I wanted to find the biaxial strain in the (0001) plane at which Ti3GeC2 (P6_3/mmc) had a density of 5.429 g/cm³, to within 0.010 g/cm³, and ran PBEsol calculations in GPAW to find it. Runs were possible at -1.6, -0.8, 0, +0.8 and +1.6 % and at no other settings.

Starting at -1.6 %, I got 5.656 g/cm³.

With the result too high, I used the fact that stretching a crystal usually lowers its density to pick the side of the next step. 0 % gave 5.529 g/cm³.

The last two runs, joined by a straight line, pointed to about +1.26 %. The closest setting I could use was +1.6 %, and it gave 5.405 g/cm³.

Since the target fell between the values at 0 % and +1.6 %, I tried +0.8 %, which lies in between. That gave 5.466 g/cm³.

The target of 5.429 g/cm³ could not be reached with the available settings. It sat between the results for the adjacent settings +0.8 % and +1.6 %, neither of which was within the tolerance. +1.6 % was the closer one, at 5.405 g/cm³, and linear interpolation suggested about +1.29 %.